The biaxial strain in the (110) plane at which TiH2 (I4/mmm) reaches the Fermi velocity I was after

At which biaxial strain in the (110) plane does the Fermi velocity of TiH2 (I4/mmm) come to 2.44 ×10⁵ m/s, within 0.04 ×10⁵ m/s? I tried to answer this with WC calculations in Elk. Before these calculations, I had relaxed the crystal structures with PBEsol. I could only run the calculations at -1, -0.5, +0.5 and +1 %, so the answer has to come from those settings.

I started at +0.5 % and got 2.33 ×10⁵ m/s.

Since the value is too low and one run cannot show the direction, I added a run at -0.5 %. It gives 2.51 ×10⁵ m/s. In the end no setting did the job. -0.5 % and +0.5 % are neighbours in the range, and the target of 2.44 ×10⁵ m/s lies between their results, but neither lands within the tolerance. The closer of the two is -0.5 %, with 2.51 ×10⁵ m/s. A straight line between them would reach the target at about -0.11 %.